Using PBE in VASP 6.6.1, I searched for the biaxial strain in its plane at which TiSnSe4 (single layer) has a mean nearest-neighbour distance of 2.631 Å, within 0.001 Å. Runs were only possible at 0, +1, +2 and +4 %, so the answer is limited to those points.

I began at 0 % and got 2.616 Å. Here the physics helps: stretching a crystal usually moves its atoms apart. With the current value too low, the search moves to +1 %, giving 2.623 Å.

The last two results, joined by a straight line, hit the target at roughly +2.1 %. So next is +2 %, giving 2.631 Å. Close enough: the result is within tolerance, and three runs were needed in total.